I wanted to find out which of 14 crystals that contain tantalum had a Debye temperature of 485.5 K, within 10.0 K. The candidates were calculated one at a time with PET-MAD-S 1.6 in UPET 0.3.1.

The following table lists the candidates with their mean atomic mass, which did not need to be calculated.

```
candidate	structure	mean atomic mass (u)
TaW3	Cmmm	183.1
TaW2N3	R32	98.4
Ta2W2Si5Ge3	Pm	90.7
TaNbC2	Fd-3m	74.5
HfTaMo4	Cmmm	123.9
Sc2TaNbN4	P-6m2	52.5
K2TaBiO6	P4/mmm	56.4
TaN	wurtzite	97.5
TaNbVC3	Imm2	60.1
Ta3MoC4	Pmmm	85.9
TaNbRuC	P-6m2	96.7
TaAl6W	P4/mmm	65.8
Zr2HfTa2N5	R-3m	79.3
SrTaNO2	Pmc2_1	62.9
```

Earlier results showed a trend for crystals that contain tantalum: those with a higher mean atomic mass mostly had a lower Debye temperature. This guided which candidate was tried. The first calculation was for TaW3, and the result was 306.0 K. Since the result was below the target, I moved to a lower mean atomic mass and took HfTaMo4 (123.9 u). This gave 361.3 K. To bring the value up, a candidate with a lower mean atomic mass was needed. The choice was Ta3MoC4, at 85.9 u, and its result was 483.2 K. Since this was close enough to 485.5 K, this crystal was the one looked for and the search ended after three runs.